The pressure needed for a chosen lattice parameter a in TaNbO5 (C2/m)

The question is at which pressure the lattice parameter a of TaNbO5 (C2/m) reaches 7.663 Å, within 0.004 Å. We answer it with PET-OMat-S calculations in UPET. Any run has to use one of 0, 2, 4 and 6 GPa. Settings in between are not available.

We start at 0 GPa and get 7.737 Å. We are too high at the moment. We know that pressure usually shortens the lattice parameters. That points to 4 GPa, which gives 7.684 Å. A straight line through the last two runs reaches the target at about 5.6 GPa. The nearest available setting is 6 GPa, and it gives 7.662 Å. That lands within the tolerance around the target 7.663 Å, and we stop.